This part searches for a value of the biaxial strain in the (100) plane that brings the in-plane stress of AlGaIn2As4 (Pm) to 2.019 GPa. Results within 0.400 GPa count as a match. The method is PBE, and the program is GPAW 26.7.0. The set of possible settings is -3, -1.5, +1.5 and +3 %, and no others can be run.

The first run, at +3 %, gives 3.292 GPa. So far the result is too high. Since more stretching needs more tensile stress, the next setting should be +1.5 %. The run with +1.5 % gives 1.748 GPa. This result is within the tolerance of the target. The search ends here.